Among 8 crystals of space group P-3m1, I want the one whose width of the top valence band comes to 0.24 eV within 0.06 eV. The width of the top valence band is calculated with r2SCAN in the unnamed plane-wave code, candidate by candidate.

Earlier calculations give the following volume per atom for the candidates:

```
candidate,volume per atom (Å³)
K2TiF6,14.40
RbScS2O8,15.94
ScAgSe2,21.79
Ba3As2,38.20
Mg3Sb2,26.18
Ga2S3,19.99
BaMg2FeH8,10.26
La2O3,16.43
```

My choice follows earlier results for crystals of space group P-3m1, in which a larger volume per atom mostly came with a larger width of the top valence band. For ScAgSe2, the first candidate, the width of the top valence band is 1.78 eV. Since the value is too high, I pick K2TiF6, whose volume per atom is smaller at 14.40 Å³. Result: 0.18 eV. This is the crystal sought. Search finished after two runs.